Which of 13 crystals of space group R-3m that contain phosphorus has a transverse speed of sound of 1.851 km/s, within 0.080 km/s, is examined here with PBEsol in VASP 6.6.1, the transverse speed of sound being calculated for one candidate at a time. The following table gives the mean atomic mass of every candidate, which is known in advance.

```
candidate  mean atomic mass (u)
Cs4HgP2                   113.5
In2SbP                     95.6
K4CdP2                     47.2
Mg6As3P                    40.2
Al2SbP                     51.7
Al2AsP                     40.0
Li9PN2                     10.1
K4ZnP2                     40.5
Sr2PCl                     60.4
Mg2PI                      51.6
K4BeP2                     32.5
Ba2PI                     108.1
Rb4ZnP2                    67.0
```

Among crystals of space group R-3m that contain phosphorus, a higher mean atomic mass has been found in earlier results to go mostly with a lower transverse speed of sound, and the selection was guided accordingly.

1. The first candidate is Al2AsP, for which a transverse speed of sound of 3.548 km/s is obtained.
2. The result lies above the target. Accordingly, In2SbP, whose mean atomic mass of 95.6 u is higher, is calculated next and gives 1.823 km/s.

The target of 1.851 km/s is reached within the tolerance, and the search was completed after two runs with this crystal.